To find at which pressure the lattice parameter a of Sr2CaHf2O7 (I4mm) comes to 4.0717 Å, within 0.0020 Å, we ran calculations with PET-MAD-S 1.6 in UPET 0.3.1. Calculations can be run only at the following settings: 0, 1.5, 3 and 4.5 GPa.

The search begins at 1.5 GPa. The result is 4.0842 Å. The value so far is too high. Since pressure usually shortens the lattice parameters, the next run moves to 3 GPa, which gives 4.0715 Å. That result is close enough to 4.0717 Å, and the search stops. By interpolation between the runs, the setting for exactly 4.0717 Å is about 2.98 GPa.